The target is an effective hole mass of 0.56 mₑ, with a tolerance of 0.07 mₑ, among 10 crystals of space group I4/mmm. Each candidate is calculated separately with PBE in the unnamed code.

For each candidate, the minimum direct gap from earlier calculations is as follows.

```
candidate    minimum direct gap (eV)
YAl2GaN4                         1.5
Cs2RbF3                          5.4
K3Na2Br5                         4.0
LiAuO                            1.5
Na4MgTe2Cl2                      1.4
CaPb2Cl6                         2.6
Sr3Sn2O7                         2.4
SrPb2Cl6                         2.0
Sc3Al2N5                         0.4
Ba3In2O6                         1.4
```

Earlier results for crystals of space group I4/mmm show that those with a larger minimum direct gap mostly have a larger effective hole mass. That guides the choice of the next candidate. The search begins with K3Na2Br5, which gives 1.50 mₑ. That is too high, so the next pick has a smaller minimum direct gap: SrPb2Cl6, with 2.0 eV. It gives 2.58 mₑ. Against the rule of thumb, SrPb2Cl6 took the value further from the target. Clearly the minimum direct gap does not decide everything, and the search continues. To bring the value down, the next candidate has a smaller minimum direct gap: Na4MgTe2Cl2 (1.4 eV). The result is 0.54 mₑ. That result is within the tolerance of the target, so this is the crystal the search was after.